The aim is the biaxial strain in the (100) plane at which the minimum direct gap of Si2GeN4 (P2_1/m) comes to 5.533 eV, within 0.030 eV. The runs use HSE06@PBE in GPAW. Structures come from a prior relaxation with PBEsol. The accessible settings are limited to -2.4, -1.2, 0, +1.2 and +2.4 %.

A first calculation at 0 % returns 5.384 eV.

This is too low, and a single run does not show which way to go. A second run at -1.2 % gives 5.540 eV. This is within the tolerance, so the search ends.